### A target mean nearest-neighbour distance for Ge3N4 (P6_3/m) and the strain along [0001] under uniaxial stress that yields it

The mean nearest-neighbour distance of Ge3N4 (P6_3/m) depends on the strain along [0001] under uniaxial stress. We look for the strain along [0001] under uniaxial stress that gives 1.828 Å, within 0.001 Å. For this we run PET-MAD-S 1.6 calculations in UPET. Only a fixed set of settings is available. These are -2, -1, 0, +1 and +2 %.

At 0 %, the first run gives 1.832 Å.

The last result was too high. The next step follows from the fact that stretching a crystal usually moves its atoms apart. We therefore try -1 %. The run gives 1.828 Å.

The tolerance is met. The search took two runs in total.